### Choice of the share of Mg replaced by Be for a wanted volume per atom in MgSe (zinc blende)

For MgSe (zinc blende), a volume per atom of 17.502 Å³ is wanted, within 0.400 Å³. The share of Mg replaced by Be that gives it is found from r2SCAN calculations in VASP. Calculations can be carried out at 0, 25, 50, 75 and 100 %, and at no other settings.

The search is started at 0 %. The result is 26.179 Å³. Too high a value was returned by the first run. That run had been made at an extreme setting. For this reason the remaining candidates all lie on one side, and 25 % is taken next. The result is 23.728 Å³. A straight line through the last two runs reaches the target at about 89 %. The nearest available setting is 100 %. It gives 17.245 Å³. This is within the tolerance, and the search ends.